### Screening crystals of space group P2_1/c by maximum zone-centre phonon frequency without LO shift

The aim is to find, among 10 crystals of space group P2_1/c, a crystal whose maximum zone-centre phonon frequency without LO shift is 324.45 cm⁻¹ within 30.00 cm⁻¹. We calculate one candidate after another, using PET-OMat-S in UPET 0.3.1.

The mean atomic mass of each candidate is already known and is listed below.

```
candidate  mean atomic mass (u)
MnRhS4                     47.7
TiNbS4                     44.8
TaFeO4                     50.1
ScNbO4                     33.6
CrSe2O6                    34.0
CoAuTe4                   127.7
NiSeS                      56.6
ZrS2                       51.8
La2SnPbS6                  79.6
VWO4                       49.8
```

Among crystals of space group P2_1/c, a higher mean atomic mass has mostly gone together with a lower maximum zone-centre phonon frequency without LO shift in earlier results. This helps us decide which candidate to try.

Starting with ScNbO4, we get 749.00 cm⁻¹.

The result is above the target, so we pick a crystal with a higher mean atomic mass. La2SnPbS6, at 79.6 u, gives 271.97 cm⁻¹.

That is too low, so next comes a crystal with a lower mean atomic mass: NiSeS, whose mean atomic mass is 56.6 u. It gives 370.66 cm⁻¹.

After three runs, the search stops without finding the crystal. The rule behind the search places its mean atomic mass between 56.6 u and 79.6 u, and no candidate left untried has a value there. The nearest we came was NiSeS, with 370.66 cm⁻¹.